This search determined the share of P replaced by As at which the maximum zone-centre vibration frequency of B2PN (P3m1) equalled 981.99 cm⁻¹ within 5.00 cm⁻¹, using PET-OMat-S in UPET. Only the settings 0, 33.3, 66.7 and 100 % were open to calculation.

The run at 100 % came first and gave 889.00 cm⁻¹. At the outermost setting, the first run had returned a value below the target. The search continued on the one remaining side with 66.7 %, which gave 926.04 cm⁻¹. The change was in the right direction but too small. A run further along, at 33.3 %, gave 948.99 cm⁻¹. Since the previous step had not gone far enough, the next run went on to 0 %. It gave 979.42 cm⁻¹. The target of 981.99 cm⁻¹ was thereby met within the tolerance, and the search ended after four runs.